The task is to find the biaxial strain in the (0001) plane at which AlSb (wurtzite) has a mean nearest-neighbour distance of 2.6828 Å, to within 0.0009 Å. The calculations use PBEsol in VASP. We can only run the calculation at the following settings: 0, +0.8, +1.6 and +2.4 %.

The starting run at 0 % comes out at 2.6680 Å. At this point the value is too low. Recall that stretching a crystal usually moves its atoms apart. Following this, we move to +0.8 %, which gives 2.6807 Å.

The direction was right, the step too short. At +1.6 %, further on, the result is 2.6832 Å. With this, we are within the tolerance of the target, and no further runs are needed.